Finding a crystal with a given maximum atomic spin moment among crystals of space group P4/mmm

Which of 16 crystals of space group P4/mmm has a maximum atomic spin moment of 1.75 μB, within 0.07 μB? To answer this, the maximum atomic spin moment of one candidate after another is calculated with revPBE in GPAW. All crystals were first relaxed with PBE, and the calculations were then performed on the relaxed structures.

Earlier calculations provide the density of states near the Fermi level for every candidate. These values are collected in the following table.

| candidate | DOS within 0.2 eV of the Fermi level (states/eV per atom) |
|---|---|
| Fe6PtGe | 0.772 |
| InFe2Co | 0.814 |
| Ba2TaRuO6 | 0.290 |
| AlFeNi2 | 0.800 |
| Ba2TaMnO6 | 0.074 |
| Mn6GaInC2 | 0.742 |
| Ba2TaFeO6 | 0.229 |
| Fe6CoPt | 0.613 |
| Mn6GaPbC2 | 0.755 |
| GaFe2Co | 0.718 |
| ZnFe2Co | 0.544 |
| FeNi | 0.626 |
| AlFe2Co | 0.810 |
| Mn6GeSn | 1.054 |
| Mn6GePb | 0.945 |
| Co2Cu | 1.419 |

Among crystals of space group P4/mmm, a higher density of states near the Fermi level has mostly gone together with a smaller maximum atomic spin moment in earlier results, and the search uses this as a guide. Starting with ZnFe2Co, we obtain 2.57 μB. Since the last result is too high, Mn6GePb is chosen next for its higher density of states near the Fermi level of 0.945 states/eV per atom. The calculation gives 2.37 μB. To bring the value down toward the target, we move to a higher density of states near the Fermi level with Co2Cu, whose density of states near the Fermi level is 1.419 states/eV per atom. Its result is 1.79 μB. The result falls within the tolerance, so this crystal is the one sought, found after three runs.